# The formation energy of crystals of space group P3m1 that contain nitrogen and the choice of a crystal

The question is which of 13 crystals of space group P3m1 that contain nitrogen has a formation energy of −0.45 eV/atom, within 0.06 eV/atom. The formation energy is calculated with PBEsol in VASP 6.6.1, one candidate at a time.

The following table gives, for each candidate, the volume per atom obtained in earlier calculations.

| candidate | volume per atom (Å³) |
|---|---|
| AlInB4N6 | 8.0 |
| AlGa4BN6 | 10.3 |
| Ta3MoN2 | 12.9 |
| HfNb4VN6 | 10.3 |
| Al2B2AsN3 | 10.3 |
| Sc2AlGa3N6 | 9.8 |
| AlIn7Sb5N3 | 26.0 |
| W5MoN6 | 11.6 |
| Zn2NCl | 16.5 |
| YSc2Al3N6 | 10.3 |
| TaNb2VN4 | 10.1 |
| In2AsN | 21.3 |
| Al2GaInN4 | 11.9 |

Since earlier results for crystals of space group P3m1 that contain nitrogen mostly pair a larger volume per atom with a higher formation energy, the search is steered accordingly. The first candidate is AlIn7Sb5N3, with a formation energy of 0.21 eV/atom. Since the result lies above the target, the next candidate should have a smaller volume per atom. The choice is In2AsN (21.3 Å³), giving 0.12 eV/atom. Too high. Moving to a smaller volume per atom, the next candidate is Zn2NCl (16.5 Å³), which gives −0.32 eV/atom. Since the result is too high, Ta3MoN2 is taken next, with its smaller volume per atom of 12.9 Å³. It gives −0.77 eV/atom. The search ends here. Its guiding rule and the values found so far require a volume per atom between 12.9 Å³ and 16.5 Å³, a range that none of the untried candidates occupies. The closest value, −0.32 eV/atom, was found for Zn2NCl.